The question considered here is which biaxial strain in the (001) plane gives TiSi2C3 (I-4m2) a Debye temperature of 751.16 K, to within 2.00 K. It is answered with PBEsol calculations carried out in Quantum ESPRESSO 7.5. The set of settings at which calculations were possible is limited to 0, +1, +2 and +3 %.

The search begins at 0 %, where the value obtained is 724.23 K. A value that is too low at an extreme setting leaves only one direction open. Accordingly, +2 % was examined next, and it gave 750.43 K. This lies within the tolerance around the target of 751.16 K, and the search ends after two runs.